# Screening point defects in crystals that contain carbon for a target change in volume per atom

We sought, among 9 point defects in crystals that contain carbon, a crystal with a change in volume per atom of 1.33 % to within 0.08 %. Candidates were calculated one after another with HSE06 using the unnamed code. For each candidate, the distance to the site's neighbours is already available from earlier calculations and is given in the table below.

```
candidate  crystal structure                      defect  mean distance to neighbours (Å)
V2GaC               P6_3/mmc  Si-doped, cell of 32 atoms                            2.763
Zr2Al4C5                R-3m   B-doped, cell of 33 atoms                            2.079
TaSi4C5                 P3m1  Sb-doped, cell of 40 atoms                            2.126
HfSiC2                 P-4m2   B-doped, cell of 32 atoms                            2.160
Nb2C               CdI2 type   O-doped, cell of 27 atoms                            2.214
Si3Ge3SnC               Pmm2                    8.33% Al                            2.208
Ta2GaC              P6_3/mmc  Zn-doped, cell of 32 atoms                            2.963
Ta2Nb4C3                  Cm  Mo-doped, cell of 27 atoms                            2.146
SiC              zinc blende  Mg-doped, cell of 54 atoms                            2.098
```

Earlier results for point defects in crystals that contain carbon show that those with a larger distance to the site's neighbours mostly have a smaller change in volume per atom. This trend was used to guide the choice among the candidates. For Mo-doped Ta2Nb4C3, the first candidate, the calculation yields -0.77 %. Since the result is too low, B-doped Zr2Al4C5, whose distance to the site's neighbours is smaller at 2.079 Å, was calculated next, giving 1.36 %. With 1.36 %, B-doped Zr2Al4C5 meets the target of 1.33 % after two runs.